# Selecting among crystals that contain cobalt by formation energy

Among 12 crystals that contain cobalt, we searched for one with a formation energy of -1.192 eV/atom, within 0.040 eV/atom, calculating the formation energy with PBEsol in VASP 6.6.1 for one candidate at a time. The table below gives the known mean atomic mass of each candidate.

| candidate | structure | mean atomic mass (u) |
|---|---|---|
| Co2PdS4 | spinel | 50.36 |
| FeCo2Cu | P4/mmm | 59.31 |
| CoRu4Mo3 | C2 | 93.88 |
| CoNi2IrSi8 | R-3m | 49.43 |
| VCoSn | half-Heusler | 76.19 |
| Co2O3 | R-3c | 33.17 |
| CoNi3W8 | Pm-3m | 142.14 |
| Fe2Co5Ni2Si | P4/mmm | 55.18 |
| HfCoNiSi2 | C2/m | 70.46 |
| Fe4Co5NiRu2 | I4/mmm | 64.91 |
| FeCoNi2 | Cmmm | 58.04 |
| Rb2CoSe2 | Ibam | 77.56 |

Candidates were chosen according to earlier findings for crystals that contain cobalt, in which a higher mean atomic mass mostly accompanied a higher formation energy.

1. For FeCo2Cu, calculated first, the formation energy came out as 0.082 eV/atom.
2. Since the value exceeded the target, the next candidate was chosen with a lower mean atomic mass. The calculation for Co2O3 (33.17 u) yielded -1.183 eV/atom.

The search among crystals ended here, as this candidate matched the target within the tolerance.